### Which biaxial strain in the (001) plane gives YAl3O6 (C2/m) the band gap we want

The question is at which biaxial strain in the (001) plane the band gap of YAl3O6 (C2/m) reaches 4.54 eV, within 0.02 eV. I answered it with PBE calculations in VASP 6.6.1. At the moment the only settings I can compute are -1.5, -0.75, 0, +0.75 and +1.5 %.

I started at 0 %. That gives 4.42 eV. That lies below the target. A second run at +0.75 % was needed to find the direction. It gives 4.30 eV. A linear estimate through the last two runs points to about -0.75 %. -0.75 % is the nearest setting available, and it gives 4.53 eV. That is close enough to the target of 4.54 eV, and I stopped there.